Calculations with HSE06@PBE in GPAW serve to find the pressure at which the band gap of AlGaIn2S6 (P-6m2) equals 1.349 eV within 0.008 eV. The geometries come from an earlier relaxation with r2SCAN. Runs could be performed at 0, 0.5, 1, 1.5 and 2 GPa and at no other settings.

At 0 GPa, the first run yields 1.195 eV. The first run, at the extreme end of the available settings, gives a value below the target, so only the settings on one side remain. The next is 0.5 GPa, which gives 1.235 eV. A linear estimate from the last two runs puts the target near 1.92 GPa. The closest setting available is 2 GPa, which gives 1.351 eV. This falls within the tolerance, which concludes the search.